Target: an effective hole mass of 2.3 mₑ, within 0.1 mₑ, among 12 crystals that contain carbon. Candidates are computed in turn with GLLB-SC in GPAW. The structures were relaxed beforehand with r2SCAN, a different method.

Earlier calculations give the band gap of each candidate:

| candidate | band gap (eV) |
|---|---|
| Si5SnC6 (C2) | 2.6 |
| Si7GeC8 (P3m1) | 3.1 |
| Si6SnC5 (P31m) | 1.3 |
| NaCNO (R3m) | 8.2 |
| SrAs2C (R-3m) | 1.5 |
| Si8Ge7C (C2) | 0.7 |
| Si3Sn2C (P321) | 0.9 |
| AgCNO (R3m) | 3.9 |
| CaAs2C (R-3m) | 1.1 |
| LiCO2 (P2_1/c) | 5.5 |
| CO2 (C2/c) | 10.8 |
| SnC (P6_3mc) | 1.2 |

For crystals that contain carbon, earlier results suggest that the effective hole mass is mostly larger where the band gap is larger, so the choice follows the band gap. Starting with LiCO2, the calculated effective hole mass is 2.0 mₑ. The result is too low. Next comes NaCNO, whose band gap is larger (8.2 eV). It gives 2.3 mₑ. This is the crystal that was wanted, and the search ends.